At which share of Ti replaced by Sn does the mean nearest-neighbour distance of MgTi2O5 (Cmcm) come to 1.96 Å, within 0.01 Å? The question was answered with LDA calculations carried out in Quantum ESPRESSO 7.5. Runs are available at 0, 25, 50, 75 and 100 % and at no other settings, which means the setting in question can only be one of these.

The search begins at 50 %, where the result is 1.93 Å. This is too low, and since one run alone does not show which way to go, a second run is made at 0 %, giving 1.87 Å. From a straight line through the last two runs, the target should be reached at about 75 %. The next run is therefore made at 75 %, the nearest setting available, and gives 1.96 Å. The result is within the tolerance of the target, which concludes the search.